The transverse strain of Ba3SrSn4O12 (Pmm2) is to be brought to 0.3 %, within 0.1 %, by adjusting the strain along [100] under uniaxial stress. Each run is a PBEsol calculation in VASP. The available runs are limited to the settings -2.4, -1.2, +1.2 and +2.4 %.

At +2.4 %, the starting point, the result is -0.5 %. The value so far is too low. Since a crystal that is stretched in one direction usually shrinks across it, the next setting is -1.2 %, which gives 0.3 %. That result lies within the tolerance, and the search is complete.